# Searching over pressure for a target mean nearest-neighbour distance in HfRh3 (Cu3Au type)

For HfRh3 (Cu3Au type), we look for the pressure that gives a mean nearest-neighbour distance of 2.7104 Å (within 0.0030 Å). Calculations with PBEsol in VASP will tell us. The answer must come from the settings we can actually run. Those are 0, 5, 10, 15 and 20 GPa, and only those.

We begin with a run at 15 GPa. It returns 2.7012 Å.

We are too low at the moment. Recall that pressure usually brings the atoms closer together. This points us to 5 GPa, which gives 2.7320 Å.

A linear estimate from the last two runs puts the target near 12.0 GPa. We take the closest setting we have, 10 GPa. The result is 2.7160 Å.

Neither 10 GPa nor 15 GPa works. They are neighbouring settings, and the target of 2.7104 Å lies between their results, but outside the tolerance of each. The best we can offer is 10 GPa, with 2.7160 Å. A straight line between the two points crosses the target at about 11.9 GPa.